This section seeks the biaxial strain in the (0001) plane at which LaAlO3 (R-3c) attains an effective electron mass of 1.044 mₑ, to within 0.020 mₑ, using LDA as implemented in Quantum ESPRESSO. Calculations are available only at 0, +1, +2 and +3 %, so the answer can be given only in terms of these settings.

Starting at 0 %, the first run returns 0.705 mₑ.

The opening run used a setting at the limit of the range, and its value turned out to be too low. This left only one side of the range open, so the search moved on to +1 %, where the value was 0.793 mₑ.

A linear estimate based on the last two runs puts the target near +3.9 %. Since the closest setting available is +3 %, the run is made there, with a result of 1.038 mₑ.

This falls within the tolerance around the target of 1.044 mₑ, so the search closes after three runs.

All of the calculations mentioned in this section are gathered in the following table, which preserves the order in which they were made.

```
strain (%)	electron mass (mₑ)
0	0.705
1	0.793
3	1.038
```